At which pressure does the lattice parameter a of SrFePbBiO6 (F-43m) reach 8.137 Å, within 0.008 Å? This section answers the question with CHGNet 0.3.0 calculations in the chgnet package. Calculations are available at 0, 3, 6 and 9 GPa and at no other settings.

A first calculation at 3 GPa yields 8.184 Å. To correct a value that is too high, we use the fact that pressure usually shortens the lattice parameters. This leads to 9 GPa, and the run gives 8.087 Å. From the last two runs, a linear estimate gives about 5.9 GPa. The run at 6 GPa, the nearest setting available, yields 8.136 Å. This is within the tolerance, so the search ends after three runs.